We seek the share of Zr replaced by Ta at which ZrC (rock salt) has a mean nearest-neighbour distance of 2.333 Å, to within 0.005 Å, and we use PBEsol in GPAW to find it. We can run the calculation only at 0, 25, 50, 75 and 100 %.

The first run, at 100 %, gives 2.222 Å.

With the first run at the outermost setting and its value too low, all remaining settings lie on a single side. The calculation therefore continues with 75 %, which yields 2.246 Å.

The last step goes the right way but not far enough, so we move on to 50 %. It gives 2.261 Å.

The last change points the right way without reaching the target, so we push on to 0 %. There we find 2.332 Å.

With this value inside the tolerance, the search stops. It takes four runs in all.